## Searching among films with (001) faces for a chosen ionisation energy

Calculations with PBEsol, run in GPAW, are used here to find which of 16 films with (001) faces has an ionisation energy of 4.742 eV, within a tolerance of 0.100 eV, testing one candidate at a time. For each of the candidates, the band gap is known from previous calculations:

\begin{tabular}{lrrr}
\hline
candidate & crystal structure & film & band gap (eV) \\
\hline
PbSe(001) & rock salt & 15.2 Å & 0.540 \\
LaNbO4(001) & I4\_1/a & 8.6 Å & 3.904 \\
Al2Si2O7(001) & C2/c & 4.4 Å & 3.841 \\
HfSO(001) & P2\_13 & 11.3 Å & 2.082 \\
PbSO3(001) & Pnma & 6.8 Å & 3.409 \\
KBrO4(001) & I4\_1/a & 9.8 Å & 3.180 \\
SiO2(001) & P4\_12\_12 & 15.8 Å & 3.842 \\
Ge(001) & diamond & 10.0 Å, H-capped & 1.089 \\
CdS(001) & rock salt & 10.8 Å & 0.298 \\
KHgSe(001) & – & 7 Å, K at the surface & 0.965 \\
SnTe(001) & rock salt & 6.3 Å & 0.473 \\
MnWO4(001) & P2/c & 5.0 Å & 1.574 \\
GeO2(001) & Pbcn & 7.2 Å & 2.046 \\
TiCu4S4(001) & I-42m & 10.5 Å & 0.855 \\
MgSe(001) & rock salt & 13.6 Å & 1.802 \\
KNaCl2(001) & – & 12 Å, Na at the surface & 4.621 \\
\hline
\end{tabular}

Among films with (001) faces, a larger band gap has mostly gone together with a higher ionisation energy in earlier results, and the search makes use of this.

First in line is MgSe(001), with a result of 5.309 eV. This is too high, so the next candidate should have a smaller band gap: Ge(001), with 1.089 eV. It gives 4.710 eV. That result lies within the tolerance, which makes this crystal the one being sought. The search ends after two runs.